Choosing one of the crystals of space group Pm that contain phosphorus by its formation energy

I tried to identify which of 8 crystals of space group Pm that contain phosphorus has a formation energy matching -0.219 eV/atom within 0.010 eV/atom. For this I ran PBEsol calculations in VASP 6.6.1, one candidate at a time.

The table below lists the volume per atom of each candidate, taken from earlier calculations.

```
candidate	volume per atom (Å³)
Al6AsP5	20.86
Al2In2SbP3	24.86
Al3GaSb2AsP	25.09
Al4AsP3	21.05
Al6SbAsP4	22.15
Al6Sb4AsP	26.57
Al5In3Sb3As2P3	25.95
In3AsP2	26.30
```

My choice was guided by a trend in earlier results for crystals of space group Pm that contain phosphorus: those with a larger volume per atom mostly also have a higher formation energy.

For In3AsP2, the first candidate, I got a formation energy of -0.196 eV/atom.

The value was too high. I therefore picked Al5In3Sb3As2P3, with a smaller volume per atom of 25.95 Å³, and got -0.223 eV/atom.

So this is the crystal I was searching for, and I stopped at this point.